# Finding the biaxial strain in the (110) plane at which SrTe (rock salt) reaches the wanted volume per atom

The question here is at which biaxial strain in the (110) plane the volume per atom of SrTe (rock salt) reaches 38.6 Å³, within 0.1 Å³. I answered it with PBE calculations in VASP. Keep in mind that we can run it at -1.2, 0, +1.2 and +2.4 %, and at no other setting.

The first setting tried was 0 %, and it gave 38.0 Å³.
The value so far is too low. Since stretching a crystal usually gives it more volume, the next setting belongs on the side that corrects this, so I tried +1.2 %, which gives 38.6 Å³.
That meets the target within the tolerance, so there was no need to go further. In all, the search used two runs.